We have 10 point defects in crystals that contain germanium, and we want to find one with a defect formation energy of 4.118 eV, within 0.200 eV. The defect formation energy is calculated with PET-MAD-S 1.6 in UPET 0.3.1, one candidate at a time. Earlier calculations give us the outward shift of the neighbours of every candidate. These values are collected in the following table.

| candidate | crystal structure | defect | mean outward shift of neighbours (Å) |
|---|---|---|---|
| ZnGeAs2 | I-42d | Ge vacancy, cell of 31 atoms | −0.13 |
| Pd5GeSn | P4/mmm | Pd vacancy (11-fold site), cell of 27 atoms | −0.02 |
| SiGe3O8 | C2/m | Si-on-Ge antisite (site 2 of 2), cell of 36 atoms | −0.07 |
| SiGe9 | R3m | Ge vacancy (site 2 of 9), cell of 29 atoms | −0.34 |
| Si4GeSn3 | P-43m | Si vacancy, cell of 31 atoms | −0.32 |
| MoSiGe | I4mm | Mo-on-Si antisite, cell of 27 atoms | 0.03 |
| Si5Ge3 | R3m | Ge vacancy (site 3 of 3), cell of 31 atoms | −0.23 |
| SiGeS4 | I-4 | Si vacancy, cell of 29 atoms | −0.52 |
| VWSi2Ge2 | Amm2 | V-on-W antisite, cell of 36 atoms | −0.03 |
| Ge2Sn | P-3m1 | Ge-on-Sn antisite, cell of 24 atoms | −0.12 |

Among point defects in crystals that contain germanium, a larger outward shift of the neighbours mostly goes together with a lower defect formation energy, as earlier results show. This gives us a useful hint for choosing the next candidate. First we take the Si-on-Ge antisite in SiGe3O8, for which the defect formation energy is −3.022 eV. Since the value is too low, a crystal with a smaller outward shift of the neighbours is chosen next. This is the Si vacancy in SiGeS4, with −0.52 Å, and it gives 4.002 eV. Because this result is within the tolerance, this crystal is the one we were looking for.